## Searching crystals that contain oxygen for a target minimum direct gap

The minimum direct gap of 16 crystals that contain oxygen is calculated one by one with PBE0@PBE in GPAW until one comes within 0.20 eV of 8.22 eV. The calculations start from structures that had been relaxed beforehand with PBEsol.

The table below gives the known mean atomic mass of each candidate.

| candidate | structure | mean atomic mass (u) |
|---|---|---|
| HfO2 | Pca2_1 | 70.16 |
| SiO2 | Pna2_1 | 20.03 |
| CaMgC2O6 | R-3 | 18.44 |
| CaCdS2O8 | Amm2 | 28.72 |
| Bi2SeCl2O | P-4m2 | 97.31 |
| MgZn3O4 | Amm2 | 35.56 |
| Cd2As2O7 | C2/m | 44.24 |
| LiAu7O4 | C2/m | 120.81 |
| WO3 | P4/nmm | 57.96 |
| BaSnO3 | cubic perovskite | 60.81 |
| SrZrO3 | I4/mcm | 45.37 |
| Li8HfO6 | R-3 | 22.00 |
| AlGaIn2O6 | P-6m2 | 42.23 |
| ZrO2 | Pbcn | 41.07 |
| GeSnO4 | Cmmm | 42.56 |
| Li4YTaO6 | C2 | 32.80 |

Since earlier results for crystals that contain oxygen show that those with a higher mean atomic mass mostly have a smaller minimum direct gap, the mean atomic mass of each candidate offered a guide to where its minimum direct gap would lie.

The first candidate is AlGaIn2O6, and its minimum direct gap comes out as 4.49 eV. With the value too low, a candidate with a lower mean atomic mass follows. CaMgC2O6, whose mean atomic mass is 18.44 u, gives 8.53 eV. According to a straight line through the last two results, a mean atomic mass of about 20.27 u should meet the target. The closest of the remaining crystals is SiO2, with 20.03 u, which gives 8.29 eV. This matches the target of 8.22 eV, so the search stops with this crystal.